Finding the pressure that gives HfB2 (P6/mmm) its target elastic constant C12

Task for HfB2 (P6/mmm): tune the pressure until the elastic constant C12 hits 51.6 GPa, within 1.0 GPa. All runs use PET-OMAD-S in UPET. The setup allows runs at 0, 2.5, 5 and 10 GPa and at no other settings.

At 0 GPa the calculation returns 47.7 GPa.

At the extreme setting tried first, the value is too low, so only one direction is open. The next run takes 5 GPa and returns 52.3 GPa. The result falls within the tolerance, and the search ends.